Which biaxial strain in the (10-10) plane gives PdAs2O6 (P-31m) a volume per atom of 10.771 Å³? We accept results within 0.010 Å³. The calculations use Quantum ESPRESSO with PBEsol. The available settings are -1, -0.5, 0, +0.5 and +1 %. Runs at any other setting are not possible.

At 0 %, the first run gives 10.649 Å³.

With the value too low, and knowing that stretching a crystal usually gives it more volume, we choose +1 %. This run gives 10.773 Å³.

It is within the tolerance. So two runs were enough to reach the target.